Here the question is which of 10 crystals of three elements gives a mean nearest-neighbour distance of 1.70 Å. A deviation of 0.02 Å is allowed. The mean nearest-neighbour distance is calculated candidate by candidate, using WC in ABINIT.

The mean atomic mass is already available for all candidates. The table gives it.

| candidate | structure | mean atomic mass (u) |
|---|---|---|
| Ca3BiP | Pm-3m | 72.04 |
| InBN2 | P3m1 | 38.41 |
| CdZnS2 | P-4m2 | 60.48 |
| GaIn3N4 | P3m1 | 58.78 |
| BaTiO3 | Amm2 | 46.64 |
| AlBiO3 | cubic perovskite | 56.79 |
| AgOsS3 | R3c | 78.86 |
| Rb2PtCl6 | Fm-3m | 64.30 |
| TiIrAs | half-Heusler | 105.00 |
| BaTiO3 | cubic perovskite | 46.64 |

Earlier results cover crystals of three elements. In them, the mean nearest-neighbour distance is mostly larger where the mean atomic mass is higher. This helps decide which candidate to try.

First comes BaTiO3 (Amm2). Its result is 2.07 Å. Too high. The next candidate needs a lower mean atomic mass. That is InBN2, at 38.41 u. Its result is 1.70 Å. This is the crystal we were looking for.